At which share of In replaced by Ga does the shear modulus of In8SbAsP6 (Cm) reach 34.70 GPa, within 0.50 GPa? We answer this with MACE-MPA-0 calculations in MACE 0.3.16. The calculations cover only the settings 25, 62.5, 75 and 100 %.

A first calculation at 25 % returns 27.44 GPa.

The search begins at one end of the available settings. The result lies below the target, which points the search inward. The run with 62.5 % follows and gives 33.29 GPa.

A linear estimate from the last two runs places the target near 72 %. We run at 75 %, the closest available setting, and obtain 34.57 GPa.

This lies within the tolerance, and the search ends after three runs.

The following table lists every run described above, in the order in which it was made.

| share replaced (%) | shear modulus (GPa) |
|---|---|
| 25 | 27.44 |
| 62.5 | 33.29 |
| 75 | 34.57 |